## Tuning the lattice parameter a of Mg3B2S6 (Pnnm) through the share of B replaced by Al

The aim of this part of the work was to locate the share of B replaced by Al for which the lattice parameter a of Mg3B2S6 (Pnnm) equals 5.7826 Å within a tolerance of 0.0200 Å. The calculations were carried out with PET-MAD-S 1.6 in UPET. Since runs are possible only at 0, 25, 50, 75 and 100 %, the answer is restricted to these values.

We began at 75 %, where the calculation yields 5.9958 Å. The result lies above the target. Because one run alone does not indicate the direction of change, we carried out a second calculation at 50 %, which yields 5.9165 Å.

Drawing a straight line through the last two points suggests that the target is reached at roughly 8 %. At the nearest available setting, 0 %, the calculation yields 5.6471 Å. The straight line defined by the last two results crosses the target at approximately 25 %, so the next run was made at 25 %, the nearest available setting. It yields 5.7767 Å. This is close enough to the target of 5.7826 Å to fall within the tolerance, which ended the search.